### Finding the pressure that gives Ru3Mo2 (P3m1) the wanted density

Calculations with VASP at the r2SCAN level are employed to determine the pressure at which the density of Ru3Mo2 (P3m1) equals 11.55 g/cm³ within 0.02 g/cm³. It should be kept in mind that the available settings are limited to 0, 4, 8 and 12 GPa.

A calculation at 0 GPa provides the starting value of 11.41 g/cm³. The result so far was too low, and since pressure raises the density, the next run used 4 GPa, which gave 11.55 g/cm³. The result is therefore close enough to the target, and the search concluded after two runs.